## Dependence of the volume per atom of Si7Ge8Sn (P-4m2) on the pressure

This section determines the pressure that brings the volume per atom of Si7Ge8Sn (P-4m2) to 22.39 Å³, to within 0.08 Å³, using PBE as implemented in CP2K 2026.2. Calculations are available only at the settings 0, 2, 4 and 6 GPa.

The initial run is made at 4 GPa and gives 21.81 Å³. It is established that pressure lowers the volume per atom. Since the value so far is too low, the search moved to 0 GPa, where the calculation gave 22.95 Å³. A straight line through the last two runs reaches the target at about 2.0 GPa. The nearest available setting is 2 GPa, which gives 22.34 Å³. Since this value is within the tolerance of the target value, no further runs are needed.

The following table summarizes every run in the order in which it was performed.

| pressure (GPa) | volume per atom (Å³) |
|---|---|
| 4 | 21.81 |
| 0 | 22.95 |
| 2 | 22.34 |